The target is a density of 9.96 g/cm³ for CdO (rock salt). A deviation of up to 0.20 g/cm³ is acceptable. We change the share of Cd replaced by Hg and calculate with HSE06 in the unnamed plane-wave code. Keep in mind that only a few settings are available. They are 0, 25, 50, 75 and 100 %.

First we try 25 %. We obtain 9.35 g/cm³. The value falls short of the target. To learn which way to go, we need another point. At 0 % we obtain 8.19 g/cm³. The result moved in the wrong direction. The next run is on the other side, at 75 %. It gives 11.57 g/cm³. A straight line through the two latest points crosses the target at roughly 39 %. So we go to 50 %, the nearest setting. This gives 10.48 g/cm³. The settings 25 % and 50 % are neighbours. The target of 9.96 g/cm³ lies between their results. Neither result is within the tolerance, though. The closer one is 50 %, with 10.48 g/cm³. A straight line between the two results reaches the target at about 38 %.